Finding the pressure that gives Fe4Te3S (I4mm) a chosen density

This search looks for the pressure that gives Fe4Te3S (I4mm) a density of 7.5 g/cm³ ± 0.1 g/cm³. The runs are made with PBE+D3(BJ) in GPAW. Results can be obtained at 0, 3, 6 and 12 GPa only.

A first calculation at 0 GPa yields 6.9 g/cm³. So far the value is too low. It is known that pressure raises the density. This points to 3 GPa as the next setting. The result is 7.2 g/cm³. A linear estimate from the last two runs puts the target at about 6.0 GPa. The closest setting on offer is 6 GPa. It gives 7.5 g/cm³. This matches the target of 7.5 g/cm³ within the tolerance. The search stops here.